## Finding the pressure that gives LiNbO2 (P6_3/mmc) a wanted lattice parameter c

For LiNbO2 (P6_3/mmc), the lattice parameter c is to be brought to 10.40 Å, within 0.02 Å, by choosing the pressure. Calculations with PBEsol in VASP at different settings settle the question. Calculations are available only at 0, 4, 8 and 16 GPa, so the answer has to be chosen from among these settings.

The first run, at 8 GPa, gives 10.14 Å. The result up to now is too low. It is known that pressure usually shortens the lattice parameters, so the setting should be changed in that sense, and we therefore try 0 GPa, obtaining 10.39 Å. This is within the tolerance, so the search ends here after two runs.